### Density of Mg2ZnO3 (P-3m1) as a function of biaxial strain in the (0001) plane

The biaxial strain in the (0001) plane at which Mg2ZnO3 (P-3m1) attains a density of 3.926 g/cm³, within 0.007 g/cm³, is sought through calculations with PBEsol in VASP 6.6.1. The computed data cover only the settings -1, 0, +1 and +2 %.

The search starts at 0 %, with 4.025 g/cm³. It is known that stretching a crystal usually lowers its density. As the value obtained so far is too high, +1 % is chosen next and yields 3.976 g/cm³.

A linear estimate places the target at about +2.0 %. The run at the nearest setting, +2 %, yields 3.929 g/cm³. As this lies within the tolerance, no further runs are needed. The search took three runs.